The question here is at which share of S replaced by Se the density of Cd2HgS3 (P3m1) reaches 6.46 g/cm³, within 0.03 g/cm³. We answer it with PBEsol calculations in the unnamed plane-wave code. The available settings are limited to 0, 16.7, 66.7, 83.3 and 100 %.

At 83.3 %, the first calculation yields 6.37 g/cm³. Too low so far. To see which way the value moves, we make a second run at 66.7 %, which gives 6.27 g/cm³. A straight line through the last two runs reaches the target at about 98 %. The nearest setting available is 100 %, which gives 6.46 g/cm³. That meets the target: at 100 % the value is 6.46 g/cm³, close enough to 6.46 g/cm³, after three runs in total.

Here is a summary of all the runs above, kept in the order in which they were carried out.

\begin{tabular}{lr}
\hline
share replaced (\%) & density (g/cm³) \\
\hline
83.3 & 6.37 \\
66.7 & 6.27 \\
100 & 6.46 \\
\hline
\end{tabular}